## Target formation energy in crystals that contain tellurium

Which of 14 crystals that contain tellurium has a formation energy of -0.41 eV/atom, within 0.03 eV/atom? We calculate the formation energy for one candidate at a time with PET-OMAD-S in UPET. Candidates and their known mean atomic mass:

| candidate | mean atomic mass (u) |
|---|---|
| AsTe (P6_3/mmc) | 101.3 |
| MgZn3Hg2Te6 (Cm) | 115.6 |
| Nb3Ag2TeS6 (Amm2) | 67.9 |
| Ge4SnTe4Se (Cm) | 99.9 |
| In5Te3S2 (I4/mmm) | 102.1 |
| Pb3TeSe2 (P2/m) | 151.2 |
| Cd4Te3Se (R3m) | 113.9 |
| Mg4TeS3 (Pm-3m) | 40.1 |
| Sn4Te2SeS5 (Cm) | 80.8 |
| Zn6TeS5 (Cm) | 56.7 |
| Li2GaInTe4 (I-4) | 88.6 |
| Zn3Cd3TeS5 (P3m1) | 68.4 |
| Cd6TeSe2S3 (Cm) | 88.0 |
| Cd3Pb9Te6SeS5 (Cm) | 133.6 |

Earlier results for crystals that contain tellurium show that those with a higher mean atomic mass mostly have a higher formation energy. This guides the choice. Candidate 1 is Nb3Ag2TeS6, with a result of -0.91 eV/atom. Too low. We pick a candidate with a higher mean atomic mass, Cd4Te3Se (113.9 u). The result is -0.41 eV/atom. The search is complete. This is the crystal it was looking for.